Finding the pressure at which Al2O3 (R-3c) has a given minimum direct gap

The task is to find the pressure at which Al2O3 (R-3c) has a minimum direct gap of 7.130 eV. A deviation of 0.010 eV is allowed. Each run is a calculation with r2SCAN, done in GPAW. The crystal structures were relaxed beforehand with PBEsol. The runs can be done at 0, 2, 4 and 6 GPa. No other settings are possible.

The first run is at 0 GPa. It gives 6.927 eV.

Since the first run sits at the end of the range and gives a value that is too low, only one direction is open. We try 4 GPa. This gives 7.126 eV.

This value is close enough to the target of 7.130 eV. The search stops here.